The aim was a mean nearest-neighbour distance of 1.835 Å for TiSiO4 (Cmmm), within 0.001 Å, by adjusting the biaxial strain in the (001) plane. All runs were PET-OMat-S calculations in UPET. Bear in mind that the only settings available for runs are -1, -0.5, 0, +0.5 and +1 %.

To begin with I did a run at +0.5 % and got 1.843 Å.
Because stretching a crystal usually moves its atoms apart, a value that is too high tells you which side of the range to search. I therefore went to −0.5 % and got 1.835 Å.
That falls within the tolerance, so no further runs were needed.